The aim is to find the biaxial strain in the (001) plane at which the density of HfO2 (Pnma) comes to 11.590 g/cm³, within 0.030 g/cm³, using HSE06 calculations in the unnamed code. The accessible settings are limited to -2.4, -1.2, 0, +1.2 and +2.4 %, and no intermediate values can be run.

Starting at 0 %, the result is 11.775 g/cm³. So far the result is too high, and stretching a crystal usually lowers its density. This points to +2.4 % as the next setting, which yields 11.450 g/cm³.

Drawing a straight line through the last two results points to about +1.4 %. At +1.2 %, the nearest setting available, the result is 11.609 g/cm³. This meets the target of 11.590 g/cm³ within the tolerance, and no further runs are needed after three runs.